## Screening of crystals that contain tantalum for a target band gap

The question addressed is which of 9 crystals that contain tantalum has a band gap of 1.21 eV, within 0.10 eV. The band gap is calculated one candidate at a time with LDA in GPAW 26.7.0. Relaxation of the crystal structures was carried out earlier with PBEsol.

The following table gives the mean atomic mass, already known, for each candidate.

```
candidate  structure  mean atomic mass (u)
TaNbO5          I4mm                  50.6
TaInO4          P2/c                  60.0
Ta2AlC      P6_3/mmc                 100.2
Ta2VN3           P-6                  75.8
Ta2AsP          Imm2                 116.9
Sr2ScTaO6       Pmm2                  49.7
CsTaCl3     P6_3/mmc                  84.0
TaSbO5          Amm2                  54.7
TaNbAl2O8         P2                  38.0
```

For crystals that contain tantalum, it is known from earlier results that a higher mean atomic mass mostly goes with a smaller band gap. Candidates are chosen with this in mind. A first calculation was made for Ta2AlC, giving 0.00 eV. The value is too low. The search moves to a lower mean atomic mass. For Ta2VN3, with 75.8 u, the result is 0.00 eV. Since the result was too low, TaSbO5 was chosen next for its lower mean atomic mass of 54.7 u. A value of 1.18 eV was obtained. With this result, the crystal sought is identified, and the search is stopped.